The volume per atom of GaAs (zinc blende) depends on the biaxial strain in the (001) plane. We look for the setting that gives 22.38 Å³, within 0.04 Å³. Each run uses Tersoff in LAMMPS. Our data set gives results at -1.5, -0.75, 0, +0.75 and +1.5 % only.

We start at 0 %. The result is 22.58 Å³. Our current result is too high. Because stretching a crystal usually gives it more volume, we choose -0.75 % next. That run gives 22.37 Å³. This meets the target of 22.38 Å³. The search ends. Between the runs, exactly 22.38 Å³ lies at about -0.714 %.